The task is to find, among 13 films that contain chlorine, one with an ionisation energy of 5.55 eV, to within 0.07 eV. Each candidate is calculated separately with PBE in VASP. For each candidate, the band gap is already known from previous calculations:

\begin{tabular}{lrrr}
\hline
candidate & crystal structure & film & band gap (eV) \\
\hline
Na3I2Cl(11-20) & P-3m1 & 8.8 Å & 3.386 \\
NaAgBrCl(11-20) & R3m & 6.2 Å & 2.542 \\
Ca2ClF3(11-20) & R3m & 5.9 Å & 4.982 \\
RbKCl2(110) & P4/mmm & 9.8 Å & 4.733 \\
CuCl(10-10) & wurtzite & 10.0 Å & 1.278 \\
K2PdCl6(111) & Fm-3m & 11.5 Å & 1.313 \\
Cs2LiCl3(110) & Cmcm & 4.2 Å & 4.478 \\
ZnCl2(110) & I-42d & 10.3 Å & 3.641 \\
Na2MnCl4(010) & Pbam & 12.0 Å & 2.127 \\
CsClO4(001) & F-43m & 8.1 Å & 5.327 \\
LiCuCl2(11-20) & P3m1 & 7.8 Å & 2.408 \\
Cs3ClO(010) & Pnma & 4.5 Å & 1.129 \\
Cu3Ag2BrCl4(11-20) & R3m & 7.9 Å & 1.232 \\
\hline
\end{tabular}

Within films that contain chlorine, the ionisation energy has mostly been higher where the band gap is larger, according to earlier results. This rule, limited to films that contain chlorine, steers the choice of candidates. The first calculation, for Cs3ClO(010), gives an ionisation energy of 2.20 eV. The value is too low. A larger band gap should help, so Ca2ClF3(11-20) (4.982 eV) is next. Its result is 6.56 eV. A linear estimate through the last two results gives a band gap of about 4.089 eV. Next is Cs2LiCl3(110), with 4.478 eV, the closest among the remaining candidates. The result is 5.88 eV. Because this is too high, we try Na3I2Cl(11-20), which has a smaller band gap (3.386 eV), and obtain 5.81 eV. Since the result lies above the target, we turn to a crystal with a smaller band gap. This is LiCuCl2(11-20), at 2.408 eV, and it gives 5.31 eV. The last two points, on a straight line, reach the target at a band gap near 2.877 eV. The nearest candidate still untried is NaAgBrCl(11-20) (2.542 eV), which gives 5.55 eV. This crystal is the one that was looked for, so the search ends here.